# Matching a chosen Young's modulus within crystals that contain sulfur

We are looking for a crystal with a Young's modulus of 22.79 GPa, give or take 5.00 GPa, among 13 crystals that contain sulfur. Each candidate is calculated in turn with MACE-MPA-0, using MACE 0.3.16.

The table below gives the formation energy of every candidate, taken from earlier calculations.

```
candidate           formation energy (eV/atom)
Zr2HfS3 (R32)                          -1.5371
Ge2Sn4Se3S3 (P2/m)                     -0.3350
ZnBe3Se2S2 (P3m1)                      -0.8494
MnAg2SnS4 (I-42m)                      -0.3502
MgHg4S5 (I-4m2)                        -0.3867
Zn4HgSe2S3 (R3m)                       -0.6214
SrZnSO (Cmcm)                          -1.8541
Al2CS (P-4m2)                          -0.6014
Au8SO3 (P-42m)                         -0.0297
Mg4CdTeS4 (R3m)                        -1.1245
MgZn5Se3S3 (Pm)                        -0.8351
TlSbS3 (Pnma)                          -0.1375
ZnAg2SnS4 (Ama2)                       -0.3731
```

Earlier results for crystals that contain sulfur show that those with a higher formation energy mostly have a lower Young's modulus, which guides the choice here.

1. The first candidate is MnAg2SnS4, and its Young's modulus comes out as 36.12 GPa.
2. Too high. Moving to a higher formation energy, we try TlSbS3 (-0.1375 eV/atom), which gives 22.32 GPa.

TlSbS3 meets the target with 22.32 GPa, after two runs in all.